**Adjusting the in-plane stress of Ca2Mg2ScHfGe4 (Amm2) by varying the biaxial strain in the (001) plane**

We wish to determine the biaxial strain in the (001) plane that brings the in-plane stress of Ca2Mg2ScHfGe4 (Amm2) to 2.29 GPa, to within 0.30 GPa. The calculations are made in VASP with PBEsol. It should be kept in mind that runs are possible at -1.6, -0.8, +0.8 and +1.6 % and at no other settings.

Our starting point is -1.6 %, which gives -2.65 GPa. The current value is too low. From physics we expect the following: more stretching needs more tensile stress. Following this, we continue with -0.8 % and obtain -1.29 GPa.

A linear estimate from the last two runs places the target near +1.31 %. The closest setting we can use is +1.6 %, and there the result is 2.38 GPa. Since this value is close enough to the target of 2.29 GPa, the search is complete. It took three runs.